### Search for a specified maximum zone-centre phonon frequency without LO shift among crystals that contain selenium

Which of 8 crystals that contain selenium has a maximum zone-centre phonon frequency without LO shift of 106.00 cm⁻¹, to within 7.00 cm⁻¹? To answer this, the maximum zone-centre phonon frequency without LO shift is calculated for individual candidates in turn, using vdW-DF-cx in VASP 6.6.1. Values of the mean nearest-neighbour distance from earlier calculations are available for all candidates and are tabulated below.

```
candidate	structure	mean nearest-neighbour distance (Å)
HgSe	zinc blende	2.67
ZrSe2	CdI2 type	2.69
WSe2	P6_3/mmc	2.54
MgSe	wurtzite	2.58
SnPbSeS	R3m	2.93
InSe	rock salt	2.92
SiSe2	CdI2 type	2.48
GaInSe2	P4/mmm	2.83
```

The selection relies on a trend seen in earlier results for crystals that contain selenium: those with a larger mean nearest-neighbour distance mostly have a lower maximum zone-centre phonon frequency without LO shift.

The initial candidate is ZrSe2, which gives 249.20 cm⁻¹. To lower the result, the next crystal has a larger mean nearest-neighbour distance: InSe, at 2.92 Å. Its calculation gives 101.63 cm⁻¹. This is the crystal that was sought, and the search ends.